## Memo: strain along [111] under uniaxial stress needed to reach a target mean nearest-neighbour distance for Si (diamond)

This memo reports a search for the strain along [111] under uniaxial stress at which Si (diamond) has a mean nearest-neighbour distance of 2.3400 Å, to within 0.0020 Å. All runs use PBE in ABINIT. Only the following settings can be checked: -2, -1, 0, +1 and +2 %.

Run 1 was made at +1 % and gave 2.3700 Å. At this stage the value is too high. Given that stretching a crystal usually moves its atoms apart, 0 % is the setting to try. It returns 2.3678 Å. The trend is right but the step was too small, so −1 % was tried next, giving 2.3538 Å. On a linear estimate the target lies at about −2.0 %. Running at the nearest available setting, −2 %, yields 2.3405 Å. This lies within tolerance of the target of 2.3400 Å, and the search ends after four runs.